# Finding the crystal among crystals that contain calcium with the wanted elastic constant C13

This search goes through 10 crystals that contain calcium looking for an elastic constant C13 of 32.91 GPa, within 2.00 GPa. We run PET-OMat-S in UPET 0.3.1 on one candidate at a time. The table below collects the mean nearest-neighbour distance of each candidate, taken from earlier calculations.

```
candidate,mean nearest-neighbour distance (Å)
CaCdCu4Sn2S8 (P-42m),2.3879
CaZrPt6B (P4mm),2.5191
Ca3FeCu2O6 (P4/mmm),2.0888
Ca2PH (P3m1),2.5335
Ca3Ag3BiP2 (P-6),2.8493
CaAl2Si2 (P4mm),2.6216
CaAuSb (P6_3mc),2.9030
CaFe2AsP (I4mm),2.3966
CaCuO2 (P4/mmm),2.0801
CaHgGeSe3 (P-6),2.6414
```

Previous calculations on crystals that contain calcium show a pattern: where the mean nearest-neighbour distance is larger, the elastic constant C13 is mostly lower. This steers our choice. Our first calculation, for CaFe2AsP, gives 49.17 GPa. That is too high, so we moved to a crystal with a larger mean nearest-neighbour distance: CaZrPt6B, at 2.5191 Å. It gives 145.02 GPa. Contrary to the rule of thumb, CaZrPt6B took us further from the target. Clearly the mean nearest-neighbour distance doesn't decide everything, and the search goes on. To bring the value down to the target, we chose a crystal with a larger mean nearest-neighbour distance, namely Ca3Ag3BiP2 at 2.8493 Å. The result is 33.79 GPa. This is the one we were looking for, found after three runs.